For Ga4Te3Se (P3m1), the strain along [0001] under uniaxial stress is adjusted until the density comes to 5.329 g/cm³, within 0.007 g/cm³. The density is calculated with PBE+D3(BJ) in GPAW 26.7.0. Runs are available only at 0, +1, +2 and +3 %.

The search starts at 0 %. The result is 5.373 g/cm³. So far the result is too high. Because stretching a crystal usually lowers its density, the search moved to +1 %. That run gave 5.329 g/cm³. No further runs are needed. The tolerance is met.